Question: at which biaxial strain in the (100) plane does the density of Zr2TiNiSi4 (Pm) come to 5.56 g/cm³, within 0.01 g/cm³? I answer it with MACE-MPA-0 calculations in MACE 0.3.16. Runs are possible at -4.5, -3, -1.5 and 0 % only.

The first run, at 0 %, gives 5.40 g/cm³.

So far the result is too low. I know that stretching a crystal usually lowers its density. That points to -1.5 %, and there I got 5.48 g/cm³.

Drawing a straight line through the last two results, I expect the target at about -3.0 %. At -3 %, the nearest setting, the result is 5.56 g/cm³.

This is close enough to 5.56 g/cm³. The search ends after three runs.

I collect all runs in the table below, earliest first.

```
strain (%)  density (g/cm³)
0                      5.40
-1.5                   5.48
-3                     5.56
```